Question: at which strain along [0001] under uniaxial stress does the volume per atom of AlSn (WC type) reach 24.85 Å³, within 0.03 Å³? Answered by calculations with PBE in the unnamed code. Settings that can be run are limited to -4.5, -3, -1.5 and 0 %.

Run 1, at 0 %, gives 25.40 Å³. Current value: too high. Since stretching a crystal usually gives it more volume, the next setting is -3 %. Result: 25.09 Å³. A linear estimate gives about -5.3 %. Run at -4.5 %, nearest possible: 24.84 Å³. The target was 24.85 Å³, and this result is within tolerance. Done.